Search of crystals of three elements for a given minimum direct gap

This search looks for a crystal among 12 crystals of three elements whose minimum direct gap comes to 4.584 eV, to within 0.200 eV. Each is calculated in turn with r2SCAN0 in VASP. These calculations start from structures relaxed with HSE06.

Mean atomic mass, already available, per candidate:

| candidate | mean atomic mass (u) |
|---|---|
| KNbO3 (P4mm) | 36.00 |
| SrZrN2 (R-3m) | 51.71 |
| ScGa3N4 (P-43m) | 38.77 |
| ScAl3N4 (P-43m) | 22.74 |
| GaAgTe2 (I-42d) | 108.20 |
| InCuTe2 (I-42d) | 108.39 |
| HfSiO4 (F-43m) | 45.10 |
| CdPb5S6 (C2/m) | 111.73 |
| LiTaO3 (R3c) | 47.18 |
| AlCuO2 (R-3m) | 30.63 |
| SrSnO3 (I4/mcm) | 50.87 |
| GeSiC2 (P3m1) | 31.18 |

Among crystals of three elements, earlier results link a higher mean atomic mass to a smaller minimum direct gap in most cases. The search uses this to pick the next candidate.

HfSiO4 is run first and gives 7.403 eV. Result too high. Next candidate InCuTe2, mean atomic mass 108.39 u, higher than before. Result 1.845 eV. This lies below the target. A crystal with a lower mean atomic mass is tried next: SrZrN2, at 51.71 u. The result is 2.633 eV. Result too low. Next candidate LiTaO3, mean atomic mass 47.18 u, lower than before. Result 6.432 eV. This is too high, so a crystal with a higher mean atomic mass comes next: SrSnO3, whose mean atomic mass is 50.87 u. It gives 4.772 eV. This crystal meets the target within tolerance. The search stops here.